Finding the right biaxial strain in the (001) plane for the mean nearest-neighbour distance of NbCr2 (cubic Laves)

The question was at which biaxial strain in the (001) plane the mean nearest-neighbour distance of NbCr2 (cubic Laves) reaches 2.6015 Å, to within 0.0010 Å. I've tried to answer it with SevenNet-l3i5 calculations in SevenNet 0.13.0. The calculations can only be run at 0, +1, +2 and +3 %.

To begin with I did a run at +3 % and got 2.5732 Å. The opening run took the setting at one limit of the range and fell short. Every remaining candidate therefore lay on one side, and +2 % came next, giving 2.5815 Å. A linear estimate from the last two points puts the target at roughly −0.4 %, so the next run was at 0 %, the closest available setting, giving 2.6016 Å. That falls within the tolerance, so no further runs were needed.